The task is to find out at which biaxial strain in the (001) plane the mean nearest-neighbour distance of MnCo2Si (Heusler) equals 2.420 Å, within 0.001 Å, using calculations with PBEsol in VASP. Only the settings -1.6, -0.8, 0, +0.8 and +1.6 % can be used for the runs, so we have to pick from this list.

At -0.8 %, the first calculation gives 2.402 Å.

So far the value is too low. Here some physics helps: stretching a crystal usually moves its atoms apart. Following that, we try +0.8 % and get 2.413 Å.

A straight line through the last two runs reaches the target at about +1.82 %. The nearest setting available is +1.6 %, and it gives 2.420 Å.

Good, that lies within the tolerance of the target value. The search ends here.

For an overview, the following table collects all the runs in the order they were carried out.

```
strain (%)	mean nearest-neighbour distance (Å)
-0.8	2.402
0.8	2.413
1.6	2.420
```